Setting the biaxial strain in the (0001) plane to reach a chosen band gap in MgZnSn2O6 (R3)

We want to find the biaxial strain in the (0001) plane at which the band gap of MgZnSn2O6 (R3) reaches 1.198 eV, within 0.020 eV. We answer this with calculations using PBE+D3 in SIESTA 5.4.2. The runs are limited to 0, +1.2, +2.4 and +3.6 %.

The first run is at +2.4 %. It gives 1.369 eV. That is too high. To find out which way to go, we make a second run at 0 %. The result is 1.656 eV.

Fitting a straight line to the last two runs, we expect the target at about +3.8 %. We run at +3.6 %, as close as we can get. The result is 1.206 eV. This result is within the tolerance. The search took three runs in total.